The target is a maximum zone-centre phonon frequency without LO shift of 690 cm⁻¹ for LiNbO2 (P6_3/mmc), with a tolerance of 2 cm⁻¹. Runs with PBEsol in VASP are made at different values of the biaxial strain in the (11-20) plane until it is met. No settings other than -2, -1, 0, +1 and +2 % can be run.

A first run at 0 % gives 704 cm⁻¹. The result lies above the target. A single run gives no direction, so the next run is at +2 %. This yields 689 cm⁻¹. This meets the target of 690 cm⁻¹ within the tolerance. Two runs were needed in total. By interpolating between the runs, a value of precisely 690 cm⁻¹ is expected near +1.87 %.